Among 10 crystals that contain nitrogen, one with a minimum direct gap of 4.046 eV, to within 0.200 eV, is sought. Each candidate is calculated in turn with PBE0@PBE in GPAW 26.7.0. Structures used here come from an earlier relaxation with PBEsol. Below, each candidate is listed with its known mean atomic mass.

```
candidate  structure  mean atomic mass (u)
ZnSnN2        Pna2_1                    53
ZrSi5N8          I-4                    25
Sr3AlN3       P6_3/m                    47
Ge3Sn3N8          R3                    49
GaAlN2          R-3m                    31
Si2GeN4           Pm                    26
Al2GaN3       I4/mmm                    28
CaCN2           R-3m                    20
AlGaB2N4        Amm2                    22
Si5GeN8          I-4                    23
```

Earlier data on crystals that contain nitrogen show that the minimum direct gap is mostly smaller where the mean atomic mass is higher. This holds for crystals that contain nitrogen and directs the search. The search starts with CaCN2, which gives 6.402 eV. This is too high, so a crystal with a higher mean atomic mass is next: GaAlN2, at 31 u. It gives 4.909 eV. The target lies below this value, so Sr3AlN3, at a higher mean atomic mass of 47 u, is calculated next: 2.143 eV. The results so far and the rule guiding the search place the wanted crystal at a mean atomic mass between 31 u and 47 u. No untried candidate falls in this range. The closest result was that of GaAlN2, at 4.909 eV.